# The minimum direct gap across crystals that contain phosphorus: locating a target value

Objective: one of 12 crystals that contain phosphorus with a minimum direct gap of 0.4 eV, to within 0.1 eV. Method: PBE+D3(BJ) in CP2K, one candidate per run. Geometries were taken from a preceding PBEsol relaxation. The mean atomic mass of each candidate is known beforehand and listed below.

```
candidate    structure  mean atomic mass (u)
B2SbP              R3m                  43.6
Al2AsP              Cm                  40.0
Al5As2P3            Cm                  37.8
Ga3In2As4P       I-4m2                  76.9
Al3AsP2           P3m1                  36.3
AlGa2P3           P3m1                  43.2
In5As2P3         I-4m2                  81.7
InCuPCl     I2_12_12_1                  61.2
Al4Ga2As5P        P3m1                  54.4
Mg2P2O7           C2/m                  20.2
In5As2P3            Cm                  81.7
AlGa4AsP4         Imm2                  50.5
```

Earlier results for crystals that contain phosphorus show that a higher mean atomic mass mostly accompanies a smaller minimum direct gap. This trend guides the choice of candidates.

Initial candidate: Al4Ga2As5P, with 1.1 eV.

This is above the target, so the next candidate has a higher mean atomic mass: InCuPCl, with a mean atomic mass of 61.2 u. It gives 0.4 eV.

With this result, the crystal matching the target of 0.4 eV is found.